Target: a mean nearest-neighbour distance of 2.0293 Å ± 0.0004 Å for Zn3CdSO3 (Pm), by adjusting the biaxial strain in the (001) plane. Calculations: PBEsol, the unnamed code. Runs are only possible at the settings -0.75, 0, +0.75 and +1.5 %.

We start at 0 % and obtain 2.0263 Å. So far the result is too low. It is known that stretching a crystal usually moves its atoms apart, so +1.5 % is the next setting to try. It gives 2.0318 Å. The last two runs, joined by a straight line, point to about +0.82 %. The closest setting we can use is +0.75 %, giving 2.0291 Å. The result lies within the tolerance, and the search ends after three runs.

The table below lists all runs described above, in the order in which they were made.

| strain (%) | mean nearest-neighbour distance (Å) |
|---|---|
| 0 | 2.0263 |
| 1.5 | 2.0318 |
| 0.75 | 2.0291 |